We look for a density of 11.7 g/cm³, within 0.2 g/cm³, among 10 crystals that contain nitrogen. Each candidate is calculated in turn with rVV10 in the unnamed code.

The mean atomic mass of each candidate is already known and is listed below.

| candidate | structure | mean atomic mass (u) |
|---|---|---|
| Al2InB3N6 | P-6m2 | 23.77 |
| C4S3N5 | P-1 | 17.85 |
| H3C8N2O2 | P2_1 | 10.61 |
| GaB3P2N2 | Pmm2 | 24.01 |
| Te3C4N5 | P-1 | 41.74 |
| AlGaSbN | R3m | 58.12 |
| TeH4CN2 | P2_12_12 | 21.46 |
| Al2B2AsN3 | P-6m2 | 24.07 |
| W2N3 | P6_3/mmc | 81.94 |
| GaInSbN | R3m | 80.08 |

For crystals that contain nitrogen, earlier results suggest that mean atomic mass and density rise together: a higher mean atomic mass usually means a higher density. This is how the candidates are chosen.

We start with Te3C4N5. Its density comes out as 4.2 g/cm³. That is below the target, so the next candidate has a higher mean atomic mass: W2N3, at 81.94 u. It gives 11.8 g/cm³. W2N3 meets the target with 11.8 g/cm³, after two runs.